The search is for a crystal among 12 crystals of space group P-6m2 whose maximum zone-centre phonon frequency without LO shift is 297.23 cm⁻¹, within 50.00 cm⁻¹. Candidates are calculated one at a time with PBEsol in Quantum ESPRESSO 7.5.

The mean nearest-neighbour distance of every candidate is known from previous calculations and is collected in the following table.

| candidate | mean nearest-neighbour distance (Å) |
|---|---|
| Ta2MoN3 | 2.196 |
| KCaCO3F | 1.762 |
| PtRu3 | 2.637 |
| CuRu3 | 2.596 |
| KSrSiO3F | 1.960 |
| Al3Rh | 2.606 |
| SiGe | 2.377 |
| CsZnSb | 3.054 |
| KSrGeO3F | 2.023 |
| KSrCO3F | 1.822 |
| BaScGeH | 2.507 |
| BaAuAs | 2.887 |

For crystals of space group P-6m2, previous results indicate that the maximum zone-centre phonon frequency without LO shift is mostly lower where the mean nearest-neighbour distance is larger. The search uses this to select candidates.

The calculation for the first candidate, SiGe, yields 463.62 cm⁻¹.

The result is too high. The next candidate therefore has a larger mean nearest-neighbour distance: BaScGeH, at 2.507 Å, which gives 747.33 cm⁻¹.

Against the rule of thumb, BaScGeH moved the value away from the target. The mean nearest-neighbour distance alone does not decide the result, and the search continues. Since the value is too high, BaAuAs is chosen next for its larger mean nearest-neighbour distance of 2.887 Å. It yields 154.10 cm⁻¹.

Since the value is too low, PtRu3 is chosen next for its smaller mean nearest-neighbour distance of 2.637 Å. It yields 288.84 cm⁻¹.

It is thus the crystal that was looked for.